Among 10 crystals of space group P3m1, we seek one with a net spin moment per atom of 0.82 μB ± 0.03 μB, computing candidates in turn with PBE using the unnamed plane-wave code. The calculations use structures previously relaxed with PBEsol.

Earlier calculations give the density of states near the Fermi level of each candidate:

| candidate | DOS within 0.2 eV of the Fermi level (states/eV per atom) |
|---|---|
| HfCo2Cu | 0.9 |
| Mn3Cu2PtSb3 | 0.4 |
| Mn3Au2PtSb3 | 0.3 |
| Co2CuW | 1.1 |
| Mn3PtRu2Sb3 | 0.7 |
| Mn3Ni2PtSb3 | 0.2 |
| Mn3Co2PtSb3 | 0.4 |
| TaCo2Cu | 1.0 |
| TiCo2Cu | 0.9 |
| NbCo2Cu | 0.9 |

Earlier results for crystals of space group P3m1 show that a higher density of states near the Fermi level mostly goes with a smaller net spin moment per atom, which guides the choice. The calculation begins with Mn3Co2PtSb3 and yields 1.12 μB. Since the value lies above the target, we turn to Mn3PtRu2Sb3, whose density of states near the Fermi level is higher at 0.7 states/eV per atom. It gives 0.99 μB. A straight line through the last two results puts the target at a density of states near the Fermi level of about 1.1 states/eV per atom. Of the remaining candidates, Co2CuW (1.1 states/eV per atom) comes nearest and gives 0.61 μB. The result falls short of the target. Next is HfCo2Cu, with a lower density of states near the Fermi level of 0.9 states/eV per atom, which yields 0.82 μB. This crystal meets the target of 0.82 μB, ending the search after four runs.